# Looking through crystals of space group R3m for a given elastic constant C13

I used PET-OMat-S in UPET to find which of 13 crystals of space group R3m reaches an elastic constant C13 of 97.3 GPa. The tolerance was 3.0 GPa, and each run covered one candidate.

Here is the volume per atom of each candidate, taken from earlier calculations.

<table>
<tr><th>candidate</th><th>volume per atom (Å³)</th></tr>
<tr><td>CdPb4Te4Se</td><td>32.916</td></tr>
<tr><td>Al4Ga3As2N5</td><td>14.065</td></tr>
<tr><td>Ga3B2P5</td><td>16.996</td></tr>
<tr><td>ScZnAsSe</td><td>26.386</td></tr>
<tr><td>Cu3Ag3Sn2</td><td>17.225</td></tr>
<tr><td>Ga3InBSb5</td><td>28.833</td></tr>
<tr><td>MgIn3Pt2</td><td>22.172</td></tr>
<tr><td>In4Sb2AsP</td><td>32.207</td></tr>
<tr><td>ScTaPd2Si2</td><td>18.033</td></tr>
<tr><td>VInAsN</td><td>18.052</td></tr>
<tr><td>Co3Si2SeS</td><td>13.246</td></tr>
<tr><td>Ta4Nb3C7</td><td>11.315</td></tr>
<tr><td>SiGe4SnN8</td><td>10.480</td></tr>
</table>

Earlier results tell us something about crystals of space group R3m. When the volume per atom is larger, the elastic constant C13 is mostly lower. I relied on that.

The search began with Ta4Nb3C7. That gives 212.4 GPa.

The result is above the target. I moved to a crystal with a larger volume per atom, Ga3InBSb5 with 28.833 Å³. It comes out at 26.8 GPa.

Joining the last two results with a straight line, the target falls at a volume per atom of about 22.179 Å³. Of the remaining crystals, MgIn3Pt2 is closest, at 22.172 Å³. It gives 70.2 GPa.

From the last two runs, a linear estimate gives a volume per atom of roughly 18.013 Å³. ScTaPd2Si2 has 18.033 Å³, the nearest of those left. The result is 95.5 GPa.

So this is the crystal that meets 97.3 GPa.